Out of 11 films that contain aluminium, we want one whose electron affinity comes to 4.328 eV, with a tolerance of 0.060 eV. The electron affinity is computed with LDA in CP2K, one candidate after another. Structure relaxation was done beforehand, using r2SCAN.

Here are the band gaps of the candidates, all from earlier calculations.

```json
[
  {"candidate": "AlInO3(11-20)", "crystal structure": "R3m", "film": "9.7 Å", "band gap (eV)": 1.26},
  {"candidate": "AlGa3PN3(010)", "crystal structure": "Cm", "film": "8.3 Å", "band gap (eV)": 1.19},
  {"candidate": "AlCuS2(110)", "crystal structure": "I-42d", "film": "3.7 Å", "band gap (eV)": 2.70},
  {"candidate": "AlGa3P2N2(010)", "crystal structure": "Cm", "film": "7.0 Å", "band gap (eV)": 1.56},
  {"candidate": "AlBN2(11-20)", "crystal structure": "P3m1", "film": "4.3 Å", "band gap (eV)": 1.83},
  {"candidate": "Cs3AlF6(110)", "crystal structure": "Fm-3m", "film": "13.0 Å", "band gap (eV)": 4.86},
  {"candidate": "Al4As3P(010)", "crystal structure": "Cm", "film": "9.9 Å", "band gap (eV)": 1.66},
  {"candidate": "AlGaInAs3(10-10)", "crystal structure": "P6_3mc", "film": "10.6 Å", "band gap (eV)": 0.77},
  {"candidate": "GaAlAs2(100)", "crystal structure": "Pmn2_1", "film": "6.1 Å", "band gap (eV)": 0.38},
  {"candidate": "Al2InP3(100)", "crystal structure": "Imm2", "film": "7.9 Å", "band gap (eV)": 1.45},
  {"candidate": "Al2Ga3InSb6(010)", "crystal structure": "Cm", "film": "19.7 Å", "band gap (eV)": 0.42}
]
```

For films that contain aluminium, earlier results suggest that the band gap and the electron affinity move in opposite directions: a larger band gap mostly means a smaller electron affinity. The choice of candidate follows this rule. We start with AlGa3PN3(010), which gives 4.109 eV. To bring the result up, we choose AlGaInAs3(10-10), whose band gap of 0.77 eV is smaller. Its result is 4.158 eV. The value is below the target, so we go to a smaller band gap. Al2Ga3InSb6(010), with 0.42 eV, gives 4.295 eV. That matches the target within the tolerance, and the search ends with this crystal.